## Tuning the lattice parameter a of Bi2Sb2Te3Se3 (Cm) by pressure

This section determines, by calculation with vdW-DF-C09 in SIESTA, the pressure that gives Bi2Sb2Te3Se3 (Cm) a lattice parameter a of 19.3903 Å to within 0.0300 Å. At settings other than 0, 1.5, 3 and 4.5 GPa, no runs could be done.

At 0 GPa, the first calculation yields 19.7038 Å. The current result is too high, and pressure usually shortens the lattice parameters. This fixes the side on which the next setting is chosen. At 3 GPa the calculation gives 19.1981 Å. A linear estimate from the last two results places the target near 1.9 GPa. The run is made at 1.5 GPa, the closest available setting, and yields 19.4084 Å. Since this value satisfies the tolerance, the search terminates after three runs.